Which of these 9 crystals that contain aluminium has a density of states at the Fermi level of 0.330 states/eV per atom, within 0.006 states/eV per atom? I calculated the density of states at the Fermi level one candidate at a time with PBE+D3(BJ) in CP2K 2026.2. Here is the known mean atomic mass for every candidate:

```
candidate,structure,mean atomic mass (u)
ZnAlCuSb2,Pmmm,79.9
Al3Sb,I4/mmm,50.7
AlIn2Te2S2,P3m1,82.3
ZnAlCuBi2,Pmmm,114.8
ZnAlCuAs2,Pmmm,61.2
AlP,NiAs type,29.0
ZnAlCuP2,Pmmm,43.6
Al3In,I4/mmm,48.9
Al3Sn,I4/mmm,49.9
```

The choice leans on earlier results for crystals that contain aluminium, where a higher mean atomic mass has mostly meant a higher density of states at the Fermi level.

Al3In goes first and comes out at 0.438 states/eV per atom.

Too high. Going to a lower mean atomic mass, I picked AlP (NiAs type) (29.0 u), which gives 0.163 states/eV per atom.

A linear estimate from the two most recent results suggests a mean atomic mass of approximately 41.1 u. The nearest remaining candidate is ZnAlCuP2, with 43.6 u, which yields 0.396 states/eV per atom.

Nothing found after three runs. The goal was 0.330 states/eV per atom, and the results point to a mean atomic mass somewhere between 29.0 u and 43.6 u. No candidate left to try sits in that range. The nearest value came from ZnAlCuP2, with 0.396 states/eV per atom.